Search among crystals with the spinel structure for a target band gap

Among 12 crystals with the spinel structure, we looked for a band gap of 2.5 eV to within 0.1 eV, calculating one candidate at a time with mBJ in VASP. The structures used here had been relaxed beforehand with PBEsol.

The candidates and their already known mean atomic masses were as follows.

```
candidate  mean atomic mass (u)
MgGa2O4                   32.54
ZnAl2O4                   26.19
ZnIn2O4                   51.29
Mg2SiO4                   20.10
Mg2GeO4                   26.46
Mg2SnO4                   33.05
Mg2TiO4                   22.92
MgIn2S4                   54.60
In2CdS4                   67.18
MgIr2O4                   67.53
Lu2MgS4                   71.78
Lu2HgS4                   96.97
```

We used a trend from earlier results for crystals with the spinel structure: those with a higher mean atomic mass mostly have a smaller band gap. A first calculation for Mg2TiO4 gave 5.4 eV. Since the result was too high, we chose MgIr2O4, with a higher mean atomic mass (67.53 u). Its result was 2.5 eV. The result was within the tolerance, and the search ended with this crystal.